Search among crystals that contain silicon for a target minimum direct gap

Our aim was to identify, among 8 crystals that contain silicon, a crystal with a minimum direct gap of 4.345 eV to within 0.100 eV. Each candidate's minimum direct gap was calculated in turn with PBEsol+U in VASP 6.6.1. All calculations start from structures that had previously been relaxed with PBE.

The table below gives the mean atomic mass of each candidate, which was known before the search began.

```
candidate,mean atomic mass (u)
TiSiO4 (C2),23.32
ZnSiN2 (P3m1),30.37
HfSiO4 (C2),45.10
TiSiO4 (Cmmm),23.32
TiSi3O8 (C2/m),21.68
ZrHfSi2O8 (I-4),37.82
SiGeO4 (C2),27.45
ZrSiO4 (C2),30.55
```

For crystals that contain silicon, previous results indicate that the minimum direct gap tends to be larger where the mean atomic mass is higher, and the choice of the next candidate followed this trend. We began with ZnSiN2 and obtained a minimum direct gap of 0.951 eV. This is too low, so we turned next to a crystal with a higher mean atomic mass, namely HfSiO4, whose mean atomic mass is 45.10 u. It gave 4.831 eV. Since the value lay above the target, the next candidate was ZrHfSi2O8, which has a lower mean atomic mass of 37.82 u, and its calculation returned 4.397 eV. The search therefore stopped with this crystal as the one being looked for.